# Search over share of Ga replaced by Al for a target lattice parameter c in Ga3InAs3N (Pmm2)

This search fixes the share of Ga replaced by Al for which Ga3InAs3N (Pmm2) reaches a lattice parameter c of 5.5457 Å, give or take 0.0040 Å. Calculations: PBE, VASP 6.6.1. The only settings we can calculate are 0, 16.7, 50, 83.3 and 100 %.

We begin with 50 %, which yields 5.5175 Å.

That is too low, and one run does not show which way to go. A second run at 100 % gives 5.4754 Å.

Drawing a straight line through the last two points puts the target near 17 %. At 16.7 %, the nearest option, we obtain 5.5299 Å.

The last step goes the right way but not far enough. We move on to 0 % and get 5.5466 Å.

The value is close enough to 5.5457 Å, so the search closes after four runs.